**Tuning the density of TiTa2Nb2Ru5 (P4/mmm) by biaxial strain in the (001) plane**

Calculations with PBE in VASP were used to locate the biaxial strain in the (001) plane at which the density of TiTa2Nb2Ru5 (P4/mmm) came to 11.682 g/cm³, within 0.030 g/cm³. Only the settings -1.5, 0, +1.5 and +3 % were available for the calculations.

We started at 0 % and obtained 11.621 g/cm³. The value obtained so far was too low. Since stretching a crystal usually lowers its density, the search moved to −1.5 %, which gave 11.795 g/cm³. Although the target of 11.682 g/cm³ lay between the results for the neighbouring settings −1.5 % and 0 %, neither was within the tolerance, and the search therefore found no suitable setting. The best result was 11.621 g/cm³, for 0 %. Interpolating linearly between the two gave an estimate of about −0.5 %.